Using r2SCAN in GPAW 26.7.0, we calculate the formation energy of 12 crystals that contain strontium, one at a time, until we find one at -0.95 eV/atom within 0.10 eV/atom.

Here are the values of volume per atom for the candidates, known from earlier calculations.

```
candidate   structure  volume per atom (Å³)
SrGa2Te4         Cccm                 33.67
SrAl2B2S7         R32                 26.84
SrTiAl2O6       I-42m                  9.96
SrZrTiPbO6       Pmm2                 13.48
SrFe2As2       I4/mmm                 18.14
Ba3Sr5         I4/mmm                 60.28
SrPd2Ge2       I4/mmm                 19.96
SrMg2N2         P-3m1                 14.39
Sr2N             R-3m                 29.94
BaSrHfGeO6      F-43m                 12.78
SrTi2PbO6       Fm-3m                 12.11
SrGeTeS6        P-31m                 24.93
```

Earlier results show that, for crystals that contain strontium, the formation energy is mostly higher where the volume per atom is larger. This is the rule we use to pick candidates.

Our first calculation is for Ba3Sr5, with a result of 0.01 eV/atom.

We are too high, which points to a crystal with a smaller volume per atom. With 33.67 Å³, SrGa2Te4 fits, and it gives -0.90 eV/atom.

So this crystal is the one we were searching for, and we can stop here.